## TiAl2Ni (Pmc2_1): finding the biaxial strain in the (100) plane that gives a chosen volume per atom

Which biaxial strain in the (100) plane brings the volume per atom of TiAl2Ni (Pmc2_1) to 14.24 Å³, within 0.03 Å³? Calculations with PBEsol, carried out in GPAW, settle this. Only the settings 0, +1, +2 and +3 % can be computed.

The search starts at 0 %, where the value is 14.07 Å³. At this stage the value is too low. Because stretching a crystal usually gives it more volume, the search moves to +2 %. The result is 14.42 Å³.

A linear estimate from the last two runs puts the target near +1.0 %. We run at +1 %, the closest available setting, and obtain 14.24 Å³. The tolerance is satisfied. The search therefore ends.